### Choice of the biaxial strain in the (100) plane for a prescribed density of ZrTiCo2Si4 (Pm)

Objective: the biaxial strain in the (100) plane at which ZrTiCo2Si4 (Pm) has a density of 5.603 g/cm³, to within 0.010 g/cm³. Method: PBEsol as implemented in SIESTA. Calculations are available only at the following settings: 0, +1, +2 and +3 %.

The search starts at +1 %, giving 5.670 g/cm³. It is known that stretching a crystal usually lowers its density. As the value so far is too high, the search moves to +3 %, which gives 5.534 g/cm³. From a straight line through the last two runs, the target lies at about +2.0 %. The run at +2 %, the closest available setting, gives 5.602 g/cm³. The target is met at +2 % with 5.602 g/cm³, after three runs in total.